Searching among films that contain iodine for a given band gap

The task is to find, among 13 films that contain iodine, a crystal whose band gap is 2.9 eV, with a tolerance of 0.1 eV. Each candidate is calculated in turn using PBEsol in GPAW.

The following table shows the mean nearest-neighbour distance of the candidates, as found in earlier calculations.

```
candidate,crystal structure,film,mean nearest-neighbour distance (Å)
CsI3(010),Pnma,13.6 Å,3.132
Rb2Na3I5(110),–,"11 Å, Rb at the surface",3.201
Cd2PI(11-20),P3m1,4.3 Å,2.532
BaZrPI(11-20),R3m,6.1 Å,2.773
KNaI2(11-20),R-3m,9.4 Å,3.181
Cs2GeI6(111),Fm-3m,6.5 Å,3.018
RbI(110),CsCl type,18.5 Å,3.743
Li3Cu2I5(001),–,"15 Å, Cu at the surface",2.762
Cs2RbI3(110),I4/mmm,7.5 Å,3.675
YTi2S4I(101),P4/mmm,12.4 Å,2.402
MgZnPI(11-20),P3m1,6.4 Å,2.402
Tl3IBr2(11-20),P-6m2,4.5 Å,3.083
CsI(110),CsCl type,15.9 Å,3.874
```

Since earlier results for films that contain iodine show the band gap mostly to be larger when the mean nearest-neighbour distance is larger, the candidates are chosen with this in mind.

1. The search begins with KNaI2(11-20), for which the calculation gives 3.4 eV.
2. That is too high, so the next candidate is a crystal with a smaller mean nearest-neighbour distance: Cs2GeI6(111), whose mean nearest-neighbour distance is 3.018 Å. It gives 0.0 eV.
3. From the last two results, a straight line suggests a mean nearest-neighbour distance of about 3.157 Å. The remaining candidate closest to this is CsI3(010) (3.132 Å), giving 1.8 eV.

The search ends here without a match. Judging by the results so far and the rule that guided the search, the crystal sought should have a mean nearest-neighbour distance between 3.132 Å and 3.181 Å, yet none of the candidates still untried falls in that range. The closest result was that of KNaI2(11-20), at 3.4 eV.